Screening crystals that contain niobium for a given volume per atom

The aim is to find, among 10 crystals that contain niobium, a crystal with a volume per atom of 11.3 Å³, to within 0.5 Å³. Each candidate is calculated in turn with PBE in VASP.

Below, I list the known mean atomic mass of every candidate.

| candidate | structure | mean atomic mass (u) |
|---|---|---|
| Ta4NbCrC4 | C2/m | 92 |
| TaNb2VSe8 | Cmmm | 87 |
| Hf4NbC5 | R-3m | 87 |
| Cs2TaNbS6 | Fm-3m | 73 |
| Nb3V | Fm-3m | 82 |
| TiNbCN | P4/mmm | 42 |
| Li2Ti3NbO8 | R-3m | 27 |
| ZrNb2O6 | Immm | 41 |
| Li2TaNbO6 | P4/mmm | 38 |
| Hf2Nb2MoC5 | R-3m | 70 |

Among crystals that contain niobium, a higher mean atomic mass has mostly gone with a larger volume per atom in earlier results. This guides which candidate I try next.

I start with TaNb2VSe8, which gives 23.2 Å³.

The result is above the target. Next is Li2Ti3NbO8, whose mean atomic mass is lower at 27 u. It gives 11.1 Å³.

This is the crystal I was looking for, so the search ends here.